The strain along [100] under uniaxial stress at which Nb2Cr2CN (P4mm) reaches the wanted volume per atom

The question was at which strain along [100] under uniaxial stress the volume per atom of Nb2Cr2CN (P4mm) reaches 10.724 Å³, to within 0.010 Å³. I've tried to answer it with LDA calculations in SIESTA. The calculations can only be run at -4.5, -3, -1.5 and 0 %.

Starting at 0 %, I obtained 10.938 Å³. So far the value had come out too high. As stretching a crystal usually gives it more volume, the sensible next step was -1.5 %, and that run gave 10.869 Å³. Fitting a straight line to the last two runs points to about -4.7 %. The run at -4.5 %, as close to that as the settings allow, gave 10.722 Å³. That falls within the tolerance, so no further runs were needed.